This section finds the biaxial strain in the (0001) plane that gives ScGaInN3 (P3m1) a Debye temperature of 549.10 K, within 3.00 K. All runs used PBEsol as implemented in Quantum ESPRESSO 7.5. Only 0, +0.75, +1.5 and +2.25 % are available as settings for the runs.

A first calculation at 0 % yields 588.34 K.

The result of the first run was too high. That run used a setting at the end of the range, so only one side was left to search. With +0.75 %, the value was 570.52 K.

From a straight line through the last two results, the target lies at about +1.65 %. At +1.5 %, the closest setting, the value is 550.00 K.

The result is close enough to 549.10 K, so no further runs were needed.